The question is at which biaxial strain in the (100) plane the volume per atom of ZnAlInTe2S2 (C2) reaches 27.16 Å³, to within 0.04 Å³. We answer it by calculation with r2SCAN in GPAW. The calculations are limited to a fixed set of settings, namely -1.6, -0.8, 0, +0.8 and +1.6 %, and no values in between are available.

We begin at 0 % and obtain 27.63 Å³.
The value so far is too high. Since stretching a crystal usually gives it more volume, the next setting should lie on the side this indicates, and so we take -0.8 %, which gives 27.41 Å³.
The straight line through the two most recent results crosses the target close to -1.71 %. So we run at -1.6 %, the nearest setting, and get 27.18 Å³.
This is within the tolerance, and the search is complete after three runs.